GaAlN2 (Cm): finding the biaxial strain in the (100) plane that gives a chosen volume per atom

The question is which biaxial strain in the (100) plane gives GaAlN2 (Cm) a volume per atom of 10.87 Å³, to within 0.03 Å³. I answered it with PET-OMat-S calculations in UPET. Runs are only available at -2, -1, 0, +1 and +2 %.

A first run at 0 % gives 11.18 Å³. Stretching a crystal usually gives it more volume. With the current value too high, that points to -2 %, and the run there gives 10.89 Å³. That meets the target of 10.87 Å³ within the tolerance, so no further runs are needed.